Elastic constant C12 among crystals that contain copper

The question: which of 10 crystals that contain copper has an elastic constant C12 of 73 GPa, within 5 GPa? The elastic constant C12 is calculated with PBE in VASP, for one candidate at a time. Below is the volume per atom for each candidate. These values come from earlier calculations.

```
candidate           volume per atom (Å³)
Sc3CuTe2S3 (P-62m)                 33.21
CuSbSO (R3m)                       17.72
NiCuTe2 (P-3m1)                    19.73
CuMo (P4/mmm)                      13.91
CuAgBr2 (R3m)                      26.98
NbCu (NiAs type)                   16.64
CuRu3 (P4/mmm)                     13.40
AlNiCu2 (P3m1)                     12.42
BaCu2Se2 (I4/mmm)                  21.88
MnAlCoCu (P4mm)                    12.57
```

Among crystals that contain copper, a larger volume per atom mostly goes with a lower elastic constant C12. We use this to choose the next candidate.

First up is CuMo, with a result of 119 GPa. That is too high. So we pick a crystal with a larger volume per atom: NiCuTe2, whose volume per atom is 19.73 Å³. It gives 73 GPa. This crystal meets the target of 73 GPa. The search is complete.